# Matching a wanted lattice parameter a within crystals of space group Pn-3m that contain oxygen

The goal is a crystal with a lattice parameter a of 4.666 Å. A deviation of up to 0.040 Å is accepted. There are 11 crystals of space group Pn-3m that contain oxygen to choose from. We calculate them one by one with LDA in VASP.

The known mean atomic mass of the candidates is as follows.

| candidate | mean atomic mass (u) |
|---|---|
| In2O | 81.9 |
| Na2O | 20.7 |
| Li2O | 10.0 |
| Li2O3 | 12.4 |
| NaLi3O2 | 12.6 |
| Hg2O | 139.1 |
| Bi2O3 | 93.2 |
| Ag2O | 77.2 |
| Cu2O | 47.7 |
| Ag2O3 | 52.7 |
| Cu2O3 | 35.0 |

Earlier work on crystals of space group Pn-3m that contain oxygen shows a trend. A higher mean atomic mass mostly comes with a larger lattice parameter a. The next candidate is chosen with this in mind.

1. The search begins with Li2O, which gives a lattice parameter a of 4.079 Å.
2. The result is too low. We turn to a higher mean atomic mass and choose Ag2O (77.2 u). It yields 4.640 Å.

The crystal matches the target within the tolerance. The search ends.